**Electron affinity of B2PN (single layer) as a function of strain along a shortest lattice vector under uniaxial stress**

For B2PN (single layer), we look for the strain along a shortest lattice vector under uniaxial stress at which the electron affinity equals 3.134 eV within a tolerance of 0.005 eV. The answer is found by running PBE calculations in Quantum ESPRESSO at several settings. Runs can be carried out at -1.6, -0.8, 0, +0.8 and +1.6 % and at no other settings.

The initial run is made at +0.8 % and gives 3.183 eV.

The value is above the target. Since one run alone does not tell in which direction to go, a second one follows at 0 %, giving 3.161 eV.

According to a linear estimate based on the last two runs, the target is reached at about -0.98 %. The nearest available setting is -0.8 %, where the result is 3.137 eV.

This meets the target of 3.134 eV within the tolerance, and the search stopped after three runs in total.